### Finding the strain along [0001] under uniaxial stress that gives La2O3 (P-3m1) a chosen isotopically pure lattice thermal conductivity at 300 K

We want to know at which strain along [0001] under uniaxial stress the isotopically pure lattice thermal conductivity at 300 K of La2O3 (P-3m1) comes to 4.4 W/(m K), allowing a deviation of 0.1 W/(m K). Calculations with PET-MAD-S 1.6 in UPET give the answer. Calculations are available at -3.6, -2.4, -1.2 and 0 % and at no other settings.

The first run, at 0 %, gives 3.2 W/(m K).

The first run was made at an extreme setting, and the result was below the target. This leaves settings on one side only. We therefore try -1.2 % next and obtain 3.6 W/(m K).

A linear estimate from the last two runs puts the target near -3.6 %. The nearest setting we can use is -3.6 %. It gives 4.4 W/(m K).

With this result close enough to 4.4 W/(m K), the search ends after three runs.